Pressure as a route to a target change in volume per atom in Cs2NaLaCl6 (P4/mmm)

Which pressure gives Cs2NaLaCl6 (P4/mmm) a change in volume per atom of -19.92 %, within 0.60 %, is determined here by calculations with PBEsol in GPAW. Runs could be performed at 2, 4, 6 and 8 GPa and at no other settings.

At 6 GPa, the first run yields -16.66 %. The value exceeds the target, and with only one run the direction is unknown. A second run at 2 GPa gives -7.79 %. On a straight line through the two latest results, the target falls at about 7.5 GPa, and the run at 8 GPa, the nearest available setting, gives -19.71 %. That result is within the tolerance, and no further runs were needed.

Below, each of the runs described in this section is listed in the order in which it was made.

| pressure (GPa) | change in volume (%) |
|---|---|
| 6 | -16.66 |
| 2 | -7.79 |
| 8 | -19.71 |